**Data for crystals of space group Pmm2 that contain iodine: locating a given lattice parameter a**

The aim is to find which of 10 crystals of space group Pmm2 that contain iodine has a lattice parameter a of 4.479 Å, to within 0.070 Å. The lattice parameter a is calculated with PET-MAD-S 1.6 in UPET, one candidate at a time.

Known values of mean atomic mass for the candidates are as follows.

```
candidate      mean atomic mass (u)
KNaAgI3                          92
CaMgAsI                          67
KCuAgI3                          99
Cs2Pb2I3Br3                     130
Cs2Pb2IBr2Cl3                   107
CaCdAsI                          89
Cs2Pb2I3Cl3                     117
KLiAgI3                          89
Cs2Pb2I3F3                      112
CaZnAsI                          77
```

Earlier results for crystals of space group Pmm2 that contain iodine show that those with a higher mean atomic mass mostly have a larger lattice parameter a. This trend, which holds for crystals of space group Pmm2 that contain iodine, guides the choice of candidates.

Beginning with KLiAgI3, the result is 4.401 Å.

Too low, so the search moves to a higher mean atomic mass. KNaAgI3, at 92 u, yields 4.462 Å.

The crystal sought has therefore been found, after two runs.